# The band gap of AlGaS3 (Cm) as a function of share of S replaced by Se

This brief looks for the share of S replaced by Se at which AlGaS3 (Cm) has a band gap of 0.775 eV, to within 0.020 eV. The calculations use rev-vdW-DF2 and are run with VASP. Structural relaxation was done beforehand, with PBEsol. For reference, the available settings are 0, 33.3, 50, 83.3 and 100 %, and no others.

The search starts at 83.3 %, with a result of 0.727 eV.
The value is below the target, and a single run cannot tell the direction, so we try 50 % next. The result is 0.815 eV.
The search stops here with no setting found. The target of 0.775 eV falls between the results for the neighbouring settings 50 % and 83.3 %, but both miss the tolerance. The closest result is 0.815 eV, for 50 %. Between them, a straight line reaches the target at about 65 %.